Which of 8 crystals that contain gallium reaches a band gap of 1.3 eV, to within 0.2 eV? Candidates are calculated in turn with vdW-DF in SIESTA 5.4.2. The crystal structures had been relaxed beforehand with PBEsol. Each candidate comes with a known mean atomic mass, listed here.

| candidate | structure | mean atomic mass (u) |
|---|---|---|
| ScAl2Ga5O12 | R3 | 32 |
| Ga3AlN4 | Cm | 37 |
| BaGaBH2O3 | P6_3/m | 33 |
| YSc3Ga3In2P9 | P31m | 52 |
| Al3GaO6 | R3 | 25 |
| GaIn2As3 | I-4m2 | 87 |
| ScGa2BN4 | Pm | 31 |
| Nb3Ga | Pm-3n | 87 |

Earlier results for crystals that contain gallium show that those with a higher mean atomic mass mostly have a smaller band gap, and this guides the choice of candidates. Calculation starts with BaGaBH2O3, whose band gap comes out at 3.9 eV. A value that is too high calls for a higher mean atomic mass, so YSc3Ga3In2P9, whose mean atomic mass is 52 u, is calculated next, giving 0.0 eV. A value that is too low calls for a lower mean atomic mass, so Ga3AlN4, whose mean atomic mass is 37 u, is calculated next, giving 2.7 eV. After three runs, the search stops short of its aim. The accumulated results and the guiding rule place the mean atomic mass of the wanted crystal between 37 u and 52 u. None of the remaining candidates lies in that interval, and the nearest value obtained was 0.0 eV, for YSc3Ga3In2P9.